My aim was to find the share of Sb replaced by As for which the lattice parameter a of AlGaIn2Sb4 (Cm) comes to 13.846 Å with an accuracy of 0.050 Å. I did this with PET-OMAD-S in UPET. My calculations are limited to the settings 0, 25, 50, 75 and 100 %.

The first calculation was at 25 %, and the result was 14.557 Å.

The first result was too high. To see which direction would bring it down, I also calculated at 50 % and got 14.315 Å.

From a linear estimate based on the last two runs, the target should be at about 98 %. I ran the closest available setting, 100 %, and got 13.834 Å.

The result is within the tolerance, which ended the search after three runs.